Finding the biaxial strain in the plane normal to [001] that gives PbS (P6_3/mmc) a target pressure

At which biaxial strain in the plane normal to [001] does the pressure of PbS (P6_3/mmc) reach -0.52 GPa, within 0.03 GPa? Calculations with r2SCAN in the unnamed code answer this. The available settings are -1.69, -1.47, -0.77, -0.72, +0.66, +0.76 and +1.59 %. Runs at other settings are not possible.

The first run, at -1.69 %, gives 1.38 GPa. With the value too high, the search moves toward -0.72 % because stretching a crystal lowers the pressure in it. That run gives 0.55 GPa. A straight line through the last two runs reaches the target at about +0.530 %. The nearest available setting, +0.66 %, gives -0.47 GPa. The linear estimate from the last two runs is about +0.728 %. The next run uses the nearest available setting, +0.76 %, and gives -0.54 GPa. The result lies within the tolerance of the target, and the search stops after four runs.